This example searches among 15 crystals that contain nitrogen. The goal is an effective hole mass of 0.38 mₑ, within 0.04 mₑ. Each run calculates one candidate with r2SCAN in the unnamed plane-wave code.

Start with what is known. Earlier calculations give the following band gaps for the candidates.

| candidate | structure | band gap (eV) |
|---|---|---|
| Sc4InBN6 | P3m1 | 1.1 |
| Y2Sc5AlN8 | P4/mmm | 0.5 |
| Y2Sc3AlN6 | C2 | 0.9 |
| SiPN3 | Amm2 | 1.8 |
| YScIn2N4 | R-3m | 2.4 |
| Y2ScAlN4 | R3m | 0.6 |
| Ga5In3N8 | P3m1 | 0.7 |
| Zn2GaPN4 | I-4 | 2.9 |
| Sc4AlGaN6 | C2 | 1.1 |
| Sc4AlGa2InN8 | P2/m | 1.3 |
| Al3Si5N9O | Pbcm | 1.9 |
| SiSn2N4 | P2_1/m | 1.5 |
| MnSiN2 | Pna2_1 | 2.5 |
| ScAl2In3N6 | P31m | 1.7 |
| GaAl3N4 | P-43m | 4.0 |

To choose, we look at earlier results for crystals that contain nitrogen. There, a larger effective hole mass mostly goes with a larger band gap.

1. The first candidate is Sc4AlGaN6. Its effective hole mass comes out as 0.48 mₑ.
2. The value is above the target. The next candidate should have a smaller band gap. We take Y2Sc3AlN6, whose band gap is 0.9 eV. The result is 0.43 mₑ.
3. We are too high. A crystal with a smaller band gap should help. Ga5In3N8 has 0.7 eV and gives 0.45 mₑ.
4. The value for Ga5In3N8 went away from the target. The band gap is clearly not the only factor. The search continues. We are too high. A crystal with a smaller band gap should help. Y2Sc5AlN8 has 0.5 eV and gives 0.37 mₑ.

So this is the crystal we wanted. The search took four runs.